Target: a density of 5.6 g/cm³, within 0.1 g/cm³, among 8 crystals that contain tin. Each candidate is calculated in turn with PBE+D3(BJ) in VASP. The mean atomic mass of every candidate is already known and is listed below.

```
candidate           mean atomic mass (u)
GeSnSe4 (P-1)                      84.54
VSn2Se3S3 (P3m1)                   69.05
HfSnSe4 (C2/m)                    102.18
Mg2CdSn5O8 (Pm)                    55.16
In2Au3SnBi3 (P3m1)                174.02
TiSn4S10 (P-3m1)                   56.22
SnSe2 (P6_3mc)                     92.22
Sn3TeSeS4 (P3m1)                   76.77
```

As earlier results for crystals that contain tin show, a higher mean atomic mass usually means a higher density. Candidates are chosen with this in mind. Run 1: Sn3TeSeS4, with 5.2 g/cm³. Since the result falls short, SnSe2 is chosen for its higher mean atomic mass of 92.22 u. Result: 6.0 g/cm³. A straight line through the last two results puts the target at a mean atomic mass of about 84.49 u. Of the remaining candidates, GeSnSe4 comes nearest (84.54 u), and it gives 5.9 g/cm³. After three runs, the search ends without a candidate. The guiding rule and the data collected place the required mean atomic mass between 76.77 u and 84.54 u, and no remaining untried candidate lies there. Closest result: GeSnSe4, with 5.9 g/cm³.